# Finding the pressure that gives LiAl (Fd-3m) a target density

The aim is to find the pressure that brings the density of LiAl (Fd-3m) to 2.090 g/cm³, with a tolerance of 0.020 g/cm³. Runs were done with r2SCAN in GPAW. It should be kept in mind that calculations are possible at 0, 4, 8 and 12 GPa and at no other settings.

A first calculation was made at 0 GPa, giving 1.755 g/cm³. The value so far is too low. Since pressure raises the density, the next run uses 8 GPa, which gives 1.994 g/cm³. A linear estimate from the last two runs puts the target at about 11.2 GPa. The closest setting available, 12 GPa, was used and gives 2.089 g/cm³. That lies within the tolerance, and no further runs were needed.